Calculations with PET-OMat-S in UPET are used to find the strain along [0001] under uniaxial stress that brings the mean nearest-neighbour distance of LiAlO2 (R-3m) to 1.9590 Å within 0.0009 Å. Calculations are available only at the following settings: -4.5, -3, -1.5 and 0 %.

The search begins at 0 %, which gives 1.9775 Å. The value so far is too high. Since stretching a crystal usually moves its atoms apart, the next run uses −1.5 %, which gives 1.9712 Å.

The linear estimate based on the last two runs is approximately −4.4 %. The closest setting that can be used is −4.5 %, and it yields 1.9591 Å. This meets the tolerance, and the search is complete after three runs.